## Biaxial strain in the (0001) plane as a control on the density of CdTe (wurtzite)

At which biaxial strain in the (0001) plane would the density of CdTe (wurtzite) come to 5.65 g/cm³, within 0.01 g/cm³? We answered this with SevenNet-0 runs in SevenNet 0.13.0. The search was limited to the settings for which runs were possible, namely -3, -2, -1 and 0 %.

A first run at 0 % gave 5.47 g/cm³. Because stretching a crystal usually lowers its density, and the value so far was too low, we moved to -1 %. It gave 5.53 g/cm³. From a straight line through the last two points, the target lay at about -3.0 %. The run at -3 %, the nearest setting, gave 5.65 g/cm³. It was within the tolerance, so the search stopped there.